Out of 8 crystals that contain hafnium, which one has a degree of spin polarisation near the Fermi level of 16 % within 4 %? Candidates are calculated one at a time with r2SCAN in VASP to answer this. The crystal structures were relaxed beforehand with PBE.

For all candidates the mean atomic mass is known in advance, as shown in the following table.

| candidate | structure | mean atomic mass (u) |
|---|---|---|
| Sr2HfRuO6 | P4/mmm | 55.08 |
| HfV2O6 | P-3m1 | 41.82 |
| Hf2TiSe6 | Immm | 97.63 |
| Hf3MoSi4 | Pm | 92.97 |
| HfVAsP | Imm2 | 83.83 |
| Sr2HfRuO6 | C2/m | 55.08 |
| HfCrCN | P4/mmm | 64.13 |
| HfVCN | P4/mmm | 63.86 |

Since earlier results for crystals that contain hafnium show that a higher mean atomic mass mostly comes with a lower degree of spin polarisation near the Fermi level, that relation is used to decide which candidate to try.

The search begins with Hf3MoSi4, for which the degree of spin polarisation near the Fermi level is 4 %. As the result lies below the target, the search continues with HfCrCN, where the mean atomic mass is lower at 64.13 u, and obtains 43 %. A straight line through the last two results puts the target at a mean atomic mass of about 84.10 u. Of the remaining candidates, HfVAsP comes closest at 83.83 u, and it gives 11 %. Going by the results so far and the rule that guided the search, the crystal we want should have a mean atomic mass somewhere between 64.13 u and 83.83 u, but none of the candidates still untried falls in that range. The closest result came from HfVAsP, at 11 %, so this is where the search ends after three runs.